# Screening films that contain selenium by ionisation energy

Which of 10 films that contain selenium has an ionisation energy of 5.093 eV, within 0.030 eV? The ionisation energy is calculated one candidate at a time with LDA in CP2K. Before these calculations, all structures had been relaxed with PBE. Earlier calculations provide the band gap for all candidates. They are listed here.

| candidate | crystal structure | film | band gap (eV) |
|---|---|---|---|
| Sn2TeSe(11-20) | R-3m | 8.8 Å | 0.66 |
| Sc2GeTe3Se(100) | Imm2 | 11.6 Å | 0.62 |
| ZnCdSe2(11-20) | R3m | 12.6 Å | 1.16 |
| Cd5Te3Se2(010) | Cm | 9.1 Å | 1.28 |
| MgCdSe2(11-20) | P3m1 | 8.6 Å | 1.90 |
| In2SeS(100) | Pmn2_1 | 4.1 Å | 1.02 |
| BiSb3Te4Se2(010) | Cm | 6.3 Å | 0.59 |
| Sn4PbSe5(100) | I4/mmm | 4.3 Å | 1.13 |
| K2CdSiSe4(100) | I-4 | 11.3 Å | 1.55 |
| KSbSe2(001) | P2/c | 18.8 Å | 0.96 |

Earlier results for films that contain selenium show that those with a larger band gap mostly have a higher ionisation energy. This guides the choice.

A first calculation on MgCdSe2(11-20) gives 6.203 eV. To bring the value down, a crystal with a smaller band gap is chosen. This is Sn2TeSe(11-20) (0.66 eV), which gives 4.896 eV. Linear estimate: a band gap of about 0.85 eV. Nearest candidate left: KSbSe2(001), with 0.96 eV. Result: 5.083 eV. This meets the target of 5.093 eV. The search ends here.